Mean nearest-neighbour distance as a selection criterion for crystals that contain arsenic

The task is to find, among 11 crystals that contain arsenic, one with a mean nearest-neighbour distance of 2.791 Å ± 0.040 Å. The candidates are calculated one after another with SevenNet-0 in SevenNet 0.13.0. For all candidates the mean atomic mass is known in advance:

```json
[
  {"candidate": "Ta2V2Si4As3P (I4mm)", "mean atomic mass (u)": 69.32},
  {"candidate": "Zr3As4 (I-43d)", "mean atomic mass (u)": 81.91},
  {"candidate": "FeAs2 (Pnnm)", "mean atomic mass (u)": 68.56},
  {"candidate": "B8AsP3N4 (R3m)", "mean atomic mass (u)": 19.40},
  {"candidate": "Al2Ga2AsP3 (Fmm2)", "mean atomic mass (u)": 45.16},
  {"candidate": "YCuAs2 (P4/nmm)", "mean atomic mass (u)": 75.57},
  {"candidate": "GaAs (wurtzite)", "mean atomic mass (u)": 72.32},
  {"candidate": "GaIn3As2P2 (Fmm2)", "mean atomic mass (u)": 78.25},
  {"candidate": "SiAs2O7 (P6_3/m)", "mean atomic mass (u)": 28.99},
  {"candidate": "CaV2As2 (P-3m1)", "mean atomic mass (u)": 58.36},
  {"candidate": "LiRh2As (Heusler)", "mean atomic mass (u)": 71.92}
]
```

The choice is guided by a trend seen in earlier results for crystals that contain arsenic: where the mean atomic mass is higher, the mean nearest-neighbour distance is mostly larger.

1. For LiRh2As, chosen first, the result is 2.573 Å.
2. A candidate with a higher mean atomic mass should bring the value up. The next one is Zr3As4, whose mean atomic mass is 81.91 u, and it gives 2.771 Å.

Its result lies within the tolerance, so this is the crystal that was looked for.